We seek a crystal among 11 crystals with the wurtzite structure with a maximum zone-centre phonon frequency without LO shift of 520.6 cm⁻¹, within 20.0 cm⁻¹. The maximum zone-centre phonon frequency without LO shift is computed for one candidate at a time. The calculations use MACE-MPA-0 in MACE 0.3.16.

The bulk modulus of every candidate is known from earlier calculations. It is shown below.

```
candidate  bulk modulus (GPa)
GaN                    155.22
AlP                     91.89
GeSn                    52.92
MgO                    120.29
MgTe                    34.44
BAs                    165.46
CdO                     91.27
InSb                    39.55
GaP                     81.05
CdSe                    39.25
AlSb                    51.54
```

Among crystals with the wurtzite structure, a higher bulk modulus mostly goes with a higher maximum zone-centre phonon frequency without LO shift. Earlier results show this. We use it to pick the next candidate.

The first candidate is MgTe. Its maximum zone-centre phonon frequency without LO shift comes out as 241.3 cm⁻¹.

Too low. The next candidate needs a higher bulk modulus. We take MgO, at 120.29 GPa. The result is 513.4 cm⁻¹.

This crystal meets the target of 520.6 cm⁻¹. The search stops here.